Screening films with (001) faces for a target ionisation energy

I looked for an ionisation energy of 4.174 eV, within 0.200 eV, among 14 films with (001) faces. Each candidate was calculated in turn, using HSE06 in Quantum ESPRESSO. The structures were relaxed with r2SCAN before these calculations. These are the band gaps from earlier calculations, one per candidate.

| candidate | crystal structure | film | band gap (eV) |
|---|---|---|---|
| TiO2(001) | rutile | 7.4 Å | 3.1 |
| LiScO2(001) | P4_12_12 | 8.2 Å | 4.6 |
| SrS(001) | rock salt | 17.9 Å | 3.5 |
| NaHS(001) | P2_1/m | 11.6 Å | 4.3 |
| La3SiI5(001) | P-1 | 9.1 Å | 1.0 |
| CaSO4(001) | Cmcm | 7.0 Å | 7.1 |
| CsAgCl2(001) | Cmcm | 8.3 Å | 4.1 |
| MgNb2S4(001) | Pnnm | 6.7 Å | 0.6 |
| CaBr2(001) | rutile | 8.8 Å | 5.3 |
| BaO(001) | rock salt | 8.4 Å | 2.9 |
| CaMoO4(001) | I4_1/a | 8.5 Å | 4.8 |
| CdCl2(001) | Pnnm | 3.9 Å | 4.7 |
| SiO2(001) | rutile | 4.0 Å | 3.9 |
| ZrTiO4(001) | P2_1 | 5.1 Å | 4.2 |

Among films with (001) faces, a larger band gap mostly goes with a higher ionisation energy. That guides the choice here. First up was CsAgCl2(001). The result was 6.413 eV. That is too high, so I picked a crystal with a smaller band gap: La3SiI5(001), at 1.0 eV. It gave 4.285 eV. That matches 4.174 eV within the tolerance. This is the one. It took two runs.